**On the pressure needed for a given band gap in LiNbO3 (R-3c)**

The question here is the pressure at which LiNbO3 (R-3c) attains a band gap of 2.725 eV, within 0.009 eV, and it is answered by calculations with PBE in ABINIT. Before these calculations, the structures were relaxed with another method, PBEsol. Runs could be performed at 0, 4, 8, 12 and 16 GPa and at no other settings.

A first calculation at 0 GPa gives 2.593 eV.

With the first run placed at the extreme end of the range and its result too low, the search could only move in one direction. 4 GPa was therefore tried next, giving 2.674 eV.

On a straight line through the two latest results, the target falls at about 6.5 GPa, and the run at 8 GPa, the nearest available setting, gives 2.722 eV.

Since this is within the tolerance of the target value, the search was complete after three runs.